I looked for the biaxial strain in the (0001) plane at which Si3C (R3m) has a density of 2.747 g/cm³, allowing 0.008 g/cm³ either way, and used PBE in GPAW for every run. Runs can be done at -2.4, -1.2, 0, +1.2 and +2.4 % and at no other setting.

I started at 0 %, which gave 2.690 g/cm³.

At this point the result was too low. It is known that stretching a crystal usually lowers its density, and that told me which side to search on. The next setting was -2.4 %, with a result of 2.773 g/cm³.

Drawing a straight line through the last two results, I expected the target near -1.6 %. The closest setting I could use was -1.2 %, which gave 2.731 g/cm³.

This search ended without a match. -2.4 % and -1.2 % are next to each other among the available settings, and their results enclose 2.747 g/cm³, yet both fall outside the tolerance. I record -1.2 % as the closest, with 2.731 g/cm³. Interpolating linearly between them puts the target at about -1.7 %.

All runs mentioned so far are listed below in the order in which they were run.

```json
[
  {"strain (%)": 0, "density (g/cm³)": 2.690},
  {"strain (%)": -2.4, "density (g/cm³)": 2.773},
  {"strain (%)": -1.2, "density (g/cm³)": 2.731}
]
```